Goal: find which of 12 crystals of space group I4/mmm has a c-axis Drude plasma energy of 3.8 eV, within 0.2 eV. We calculate the c-axis Drude plasma energy one candidate at a time with PBE in GPAW 26.7.0. For a start, here is the Fermi velocity of each candidate from earlier calculations.

| candidate | mean Fermi velocity (×10⁵ m/s) |
|---|---|
| TaAs2 | 8.673 |
| YAu2 | 6.323 |
| Re2W | 6.390 |
| Pt2Si | 10.416 |
| WMo2 | 6.910 |
| Al3Ni | 6.760 |
| YAg2 | 5.588 |
| Hf2Zn | 3.891 |
| Zr2Zn | 3.170 |
| TaNi2 | 4.100 |
| Pd2Si | 7.143 |
| TiAl2W | 4.280 |

Among crystals of space group I4/mmm, a higher Fermi velocity mostly goes with a higher c-axis Drude plasma energy in earlier results. We use that to guide the choice.

Starting with Hf2Zn: 3.3 eV.

That falls short. Trying a higher Fermi velocity with TiAl2W (4.280 ×10⁵ m/s) gives 5.6 eV.

Too high, so we chose TaNi2, with a lower Fermi velocity of 4.100 ×10⁵ m/s. It gives 3.8 eV.

That settles it: this is the crystal we were looking for.